# Which of the crystals that contain vanadium has the wanted longitudinal speed of sound

The aim is to find, among 11 crystals that contain vanadium, one with a longitudinal speed of sound of 8.00 km/s, within a tolerance of 0.08 km/s. The calculations use PET-OMat-S in UPET 0.3.1 and are done one candidate at a time. The mean atomic mass of each candidate is already known and is listed below.

```
candidate  structure  mean atomic mass (u)
V2SeS          P-6m2                    53
NbVAsP          Imm2                    62
Hf3VN4          Imm2                    80
NbVAg2O6          R3                    46
TiV3Cr8        P-4m2                    51
Ta3V2CrC6        P-6                    64
ZrTi2V2N5         Cm                    36
HfV2C3          Immm                    53
Hf2NbVN4          Cm                    70
VCr4N5          R-3m                    33
Li7VO6            R3                    14
```

Among crystals that contain vanadium, a higher mean atomic mass has mostly gone with a lower longitudinal speed of sound in earlier results. We use this to pick the next candidate. Starting with ZrTi2V2N5, we obtain 7.69 km/s. Since the value falls short of the target, VCr4N5 was taken next because of its lower mean atomic mass of 33 u. The result is 7.96 km/s. This crystal meets the target of 8.00 km/s, and the search stops after two runs.